## NbMoSe3S (P3m1): adjusting biaxial strain in the (0001) plane to reach a given in-plane stress

At what biaxial strain in the (0001) plane does NbMoSe3S (P3m1) have an in-plane stress of 6.163 GPa, to within 0.600 GPa? I find out with calculations in VASP, using PBE+D3(BJ). I can only run calculations at the following settings: -3, -1.5, +1.5 and +3 %.

Beginning with -3 %, I get -7.029 GPa. With the value too low at this point, I use the fact that more stretching needs more tensile stress. Accordingly I run +1.5 % next, which gives 3.202 GPa. A straight line through the last two runs reaches the target at about +2.8 %. The nearest setting available is +3 %, which gives 5.942 GPa. This result lies close enough to 6.163 GPa, and the search ends after three runs.

Below, in order of execution, are all the runs covered in this entry.

```
strain (%)  in-plane stress (GPa)
-3                         -7.029
1.5                         3.202
3                           5.942
```